# Ba2CuO3 (Immm): matching a target transverse strain by varying the strain along [010] under uniaxial stress

We searched for the strain along [010] under uniaxial stress that gave Ba2CuO3 (Immm) a transverse strain of -0.3 %, within 0.1 %. The calculations used PET-OMAD-S in UPET. The available settings were -2.4, -1.2, +1.2 and +2.4 %. No others could be used.

The search began at -1.2 %, which gave 0.3 %.

A crystal that is stretched in one direction usually shrinks across it. The value so far was too high, so this fixed the side to search. We ran +2.4 % and obtained -0.6 %.

A straight line through the last two runs reached the target at about +1.2 %. The nearest available setting was +1.2 %. It gave -0.3 %.

This was within the tolerance. The search stopped.